Calculations with MACE, using MACE-MPA-0+D3(BJ), are performed candidate by candidate in order to find which of 14 crystals that contain aluminium has a bulk modulus of 117 GPa, within 7 GPa.

For each candidate the formation energy has been computed before, and the results are set out here.

```
candidate            formation energy (eV/atom)
Sc2AlInN4 (Pmmm)                          −1.28
Al2InSi3C3N3 (P31m)                       −0.66
AlGa2In5Te3Se5 (Pm)                       −0.42
NbAlO4 (Pnc2)                             −2.92
LuAl2GaO6 (R3)                            −3.08
Al5In3O12 (P1)                            −2.63
AlIn3O6 (Cm)                              −2.05
AlGaSeS (P3m1)                            −0.72
Al2In3As5 (Cm)                            −0.26
Al3GaIn2N6 (P31m)                         −0.83
AlGaIn2Se2S2 (Pm)                         −0.63
ZrAl2PbO6 (P4/mmm)                        −2.71
CaAlGa3O7 (P1)                            −2.54
Sc2AlGa2N5 (C2/m)                         −1.14
```

Among crystals that contain aluminium, a higher formation energy has generally gone together with a lower bulk modulus in earlier results. The search makes use of this.

Starting with LuAl2GaO6, one obtains a bulk modulus of 200 GPa.

Being too high, the result points towards a higher formation energy. The choice falls on AlIn3O6 (−2.05 eV/atom), which gives 115 GPa.

This crystal therefore meets the requirement, and the search is complete.